**Searching crystals that contain indium for a given effective hole mass**

Problem: which of the 9 crystals that contain indium has an effective hole mass of 0.299 mₑ, to within 0.030 mₑ? The effective hole mass is calculated with PBEsol in the unnamed plane-wave code, one candidate at a time. From earlier calculations, the minimum direct gaps of the candidates are as follows.

| candidate | structure | minimum direct gap (eV) |
|---|---|---|
| In2CdSiO6 | R-3 | 1.4 |
| GaInTe5 | I-4 | 0.9 |
| Al2GaInSbAs3 | P1 | 0.4 |
| AlGaInP3 | P6_3mc | 1.0 |
| Al2GaInSbP3 | P1 | 0.7 |
| AlGaIn2As2P2 | Fmm2 | 0.7 |
| Sc3InN4 | R-3m | 1.6 |
| AlGa2In3P6 | Cm | 1.1 |
| InAlN2 | P-3m1 | 1.5 |

In earlier results for crystals that contain indium, the minimum direct gap and effective hole mass mostly rise together, a larger minimum direct gap going with a larger effective hole mass. This shapes the choice. Candidate 1 is InAlN2, with an effective hole mass of 0.940 mₑ. Above target, so the next candidate has a smaller minimum direct gap. This is AlGaInP3, at 1.0 eV, giving 0.288 mₑ. We have found the crystal matching 0.299 mₑ, after two runs.